The aim is to find, among 12 crystals that contain selenium, one with a band gap of 0.63 eV to within 0.03 eV. Candidates are calculated one after another using HSE06@PBE in GPAW 26.7.0. Structural relaxation preceded the calculations and was carried out with PBE+D3(BJ).

Each candidate's mean atomic mass, known beforehand, is given in the following table.

```
candidate   structure  mean atomic mass (u)
Sn5Se9S          P3m1                  89.1
Bi2Te2Se         P2/m                 150.4
Mo3Te2Se3S         Cm                  90.2
InBiSe3           R3m                 112.1
Mo4Se7S            Pm                  80.7
BiAsTeSe2         R3m                 113.9
Sb2Se3           Pnnm                  96.1
Bi4SeS5            Pm                 107.5
Zr2SeS3         P-3m1                  59.6
ZnSe           P4/nmm                  72.2
HfSn2Se5S          Cm                  93.6
Sn2SeS3        Pmc2_1                  68.8
```

Earlier results for crystals that contain selenium show that those with a higher mean atomic mass mostly have a smaller band gap, and this guides the choice.

The first candidate is Sn2SeS3, with a calculated band gap of 1.40 eV.

Because the last result is too high, Bi4SeS5 is chosen next for its higher mean atomic mass, 107.5 u. It yields 0.93 eV.

Since the result exceeds the target, the next candidate is BiAsTeSe2, with a higher mean atomic mass of 113.9 u. Its result is 0.77 eV.

A higher mean atomic mass is needed after this high result, and Bi2Te2Se, at 150.4 u, is calculated next, giving 0.64 eV.

In total four runs were needed to find the crystal that was looked for.